**Reaching a set band gap in Ag3AsSe3 (R3c) by adjusting the pressure**

At which pressure does the band gap of Ag3AsSe3 (R3c) come to 0.587 eV, within 0.030 eV? Calculations with TPSS in VASP answer this. All structures were first relaxed with r2SCAN, and these relaxed structures were used here. Results are available for 0, 1.5, 3, 4.5 and 6 GPa, and nowhere in between.

A first calculation at 6 GPa yields 0.265 eV. With the first run at an extreme setting and a result below the target, there is no room to go further out. The search continues with 3 GPa and obtains 0.570 eV. This is within the tolerance, so the search ends here.